# Screening crystals that contain nitrogen by band gap

The target was a band gap of 3.022 eV, within 0.100 eV, among 10 crystals that contain nitrogen. Calculations used HSE06 in the unnamed plane-wave code, one candidate at a time. All structures were taken from prior relaxations with PBE. The table below gives the known mean atomic mass of every candidate.

| candidate | structure | mean atomic mass (u) |
|---|---|---|
| Al2GaInN4 | P3m1 | 37 |
| Mn6Zn2BN | P4/mmm | 49 |
| YAlIn2N4 | Pmm2 | 50 |
| Nb3Mo2N5 | C2/m | 54 |
| Sc2GaInN4 | P3m1 | 41 |
| Ca3Mg3N4 | P2/m | 25 |
| Sc2Al3BN6 | P3m1 | 22 |
| ScAlGa2N4 | Cm | 33 |
| Al5P3N2 | R3m | 26 |
| GaAl3N4 | P-43m | 26 |

Earlier results for crystals that contain nitrogen showed that those with a higher mean atomic mass mostly had a smaller band gap. This trend guided the choice of candidates.

1. First, YAlIn2N4 was calculated. Its band gap came out as 1.142 eV.
2. Below target, so the search moved to a lower mean atomic mass: Al2GaInN4 (37 u) gave 2.311 eV.
3. Too low. A lower mean atomic mass was sought, and ScAlGa2N4, at 33 u, gave 3.072 eV.

With this result inside the tolerance, the crystal was identified and no further candidates were examined. The search used three runs.